The question is at what strain along [0001] under uniaxial stress the mean nearest-neighbour distance of CeAuSn (P6_3mc) reaches 2.8904 Å, to within 0.0006 Å. It is answered by calculations with PBEsol in VASP. For reference, the available settings are -1, 0, +1 and +2 %, and no others.

We begin at 0 %, which gives 2.8916 Å. Too high so far. A second run at -1 % is needed to see which way to move. Result: 2.8945 Å. Moving that way took us away from the target. At +2 %, on the other side, the result is 2.8855 Å. Between 0 % and +2 % the value passes the target, so +1 % is tried next. Result: 2.8886 Å. No setting hits the target. 0 % and +1 % are neighbours and 2.8904 Å lies between their results, but neither is within the tolerance. Closest is 0 % at 2.8916 Å. A straight line between the two reaches 2.8904 Å at about +0.4 %.